The task is to find, among 11 crystals that contain germanium, a crystal whose Young's modulus is 384.1 GPa, with a tolerance of 10.0 GPa. Each candidate is calculated in turn using r2SCAN in the unnamed plane-wave code.

Each candidate's mean nearest-neighbour distance, known from earlier work of this kind, is given in the table that follows.

| candidate | mean nearest-neighbour distance (Å) |
|---|---|
| Ge7C (Pmn2_1) | 2.24 |
| Sc2Zn4FeGe2 (I4/mmm) | 2.60 |
| SrGe2PbO6 (P4/mmm) | 2.06 |
| Ti2InGe (P6_3/mmc) | 2.62 |
| LaIrGe (I4_1md) | 2.67 |
| GeSn4C3 (P-43m) | 2.28 |
| NiGe (CsCl type) | 2.54 |
| Ge4TeSe3 (R3m) | 2.64 |
| GeC (P6_3mc) | 1.98 |
| Cd2SiGeAs4 (I-4) | 2.45 |
| FeCoRuGe (F-43m) | 2.53 |

The choice is guided by earlier results for crystals that contain germanium, in which those with a larger mean nearest-neighbour distance mostly have a lower Young's modulus.

We start with Ti2InGe. Its Young's modulus is 123.5 GPa.

As the result lies below the target, the next choice is SrGe2PbO6, with a smaller mean nearest-neighbour distance of 2.06 Å. It gives 314.8 GPa.

Since the value falls short of the target, the next candidate should have a smaller mean nearest-neighbour distance. This is GeC, at 1.98 Å, which yields 380.0 GPa.

Since this agrees with 384.1 GPa, the crystal sought has been found, after three runs.